**Searching crystals of three elements for a target minimum direct gap**

Among 13 crystals of three elements, we are looking for a minimum direct gap of 1.197 eV, within 0.200 eV, calculating one candidate after another with PBE+rVV10L+U in VASP. All geometries come from an earlier relaxation with PBEsol. The table gives the known mean atomic mass of each candidate.

```
candidate         mean atomic mass (u)
Cu5Br2Cl3 (Immm)                 58.39
Si3SnO8 (C2)                     27.58
ZnGeN2 (R-3m)                    41.51
TiSi3O8 (C2)                     21.68
Na5Br2Cl3 (Immm)                 38.11
MgZnO2 (P3m1)                    30.42
ZrSi3O8 (C2)                     25.29
CdGeN2 (R-3m)                    53.26
Si3GeO8 (C2)                     23.74
HfSi3O8 (C2)                     32.56
Ag5Br2Cl3 (Immm)                 80.55
WMoO6 (Pmm2)                     46.97
MgGeN2 (R-3m)                    31.24
```

Earlier results for crystals of three elements show that those with a higher mean atomic mass mostly have a smaller minimum direct gap. We use this to guide the choice. The first candidate is Si3SnO8, and it gives 3.521 eV. Too high. Going to a higher mean atomic mass, we tried WMoO6 (46.97 u) and got 0.865 eV. The straight line through the last two results reaches the target at a mean atomic mass of about 44.55 u, so ZnGeN2, with 41.51 u, is next. It comes out at 1.270 eV. That matches the target of 1.197 eV, so this crystal is our answer and the search is done.